The task is to find the share of Se replaced by S at which Sb2Se3 (Pnma) has a lattice parameter b of 3.88 Å, to within 0.01 Å. I use PBE+D3(BJ) in VASP for the runs. Only the following settings can be used for a run: 0, 16.7, 50, 75 and 100 %.

Starting at 50 %, I get 3.92 Å.

Since the result is too high and one point does not show the direction, I add a run at 75 %. It yields 3.88 Å.

The search is complete after two runs, as the result falls within the tolerance.